The aim was to find the pressure that brings the lattice parameter a of YPtSb (half-Heusler) to 6.5653 Å, within 0.0020 Å. I calculated it with rSCAN in VASP. My runs can be set up at 0, 0.5, 1, 1.5 and 2 GPa and nowhere else.

The first run, at 0 GPa, gives 6.5849 Å. So far the value is too high. Since pressure usually shortens the lattice parameters, I moved to 1 GPa, which gives 6.5650 Å. That result lies close enough to the target of 6.5653 Å, and the search stops after two runs.